One of 12 crystals of space group Pm with a minimum direct gap of 2.875 eV, within a tolerance of 0.100 eV, is sought. The candidates are calculated in turn with mBJ, using VASP 6.6.1. Prior to these calculations, the structures had been relaxed with r2SCAN. The table below lists the known mean atomic mass of each candidate.

| candidate | mean atomic mass (u) |
|---|---|
| Hf3Ge3N8 | 61.8 |
| KNaH4N2 | 11.8 |
| Al4Ga2As3P3 | 47.1 |
| Si3GeSn2N8 | 36.2 |
| Mg3Zn2CdO6 | 34.3 |
| LaLuSc2O6 | 50.0 |
| Mg4ZnCdO6 | 30.9 |
| WGeO5 | 48.1 |
| Si5GeN8 | 23.2 |
| Si2Ge3SnN8 | 36.1 |
| Cd8Te5Se3 | 110.9 |
| Sc4AlIn3N8 | 41.5 |

The choice is guided by a trend seen in earlier results for crystals of space group Pm: among them, a higher mean atomic mass mostly goes with a smaller minimum direct gap. As the first candidate, Si2Ge3SnN8 is taken. Its minimum direct gap comes out as 3.547 eV. A crystal with a higher mean atomic mass is needed because the last value is too high. The choice falls on WGeO5 (mean atomic mass 48.1 u), which gives 1.922 eV. A straight line through the last two points meets the target at a mean atomic mass of about 41.1 u. The candidate nearest to this among those left is Sc4AlIn3N8 (41.5 u), which gives 2.212 eV. The value is too low. The next candidate is therefore Si3GeSn2N8, whose mean atomic mass is lower, at 36.2 u, and for which 2.838 eV is obtained. The search is concluded with Si3GeSn2N8, whose value of 2.838 eV satisfies the target of 2.875 eV.